The question was which of 13 crystals that contain gallium has a band gap of 1.676 eV, within 0.200 eV. We calculated the band gap for one candidate at a time with PBE in CP2K. The mean atomic mass was already known for every candidate and is listed below.

```
candidate	mean atomic mass (u)
AlGaPdPt (P4mm)	99.6
Nb2GaC (P6_3/mmc)	66.9
ScAlGaN3 (Cmcm)	30.6
AlGa2In3As3P3 (P31c)	69.0
LiGaTe2 (R3m)	83.0
AlGa4N5 (C2/m)	37.6
Li3AlGa2O6 (C2/m)	23.6
La2Ga2SbAsP2 (Pmm2)	84.5
Ga6As5P (P3m1)	68.7
Ga3Pt2 (P-3m1)	119.9
Sc3GaO6 (R-3)	30.1
YSc2GaN4 (I4/mmm)	38.1
ScAl2GaO6 (P2_1/c)	26.5
```

Earlier results for crystals that contain gallium showed that those with a higher mean atomic mass mostly have a smaller band gap. This guided the choice of candidates.

A first calculation for Nb2GaC gave 0.000 eV.

The value was below the target. We moved to a lower mean atomic mass and took ScAlGaN3 (30.6 u), which gave 1.683 eV.

The result was within the tolerance, and the search ended with this crystal.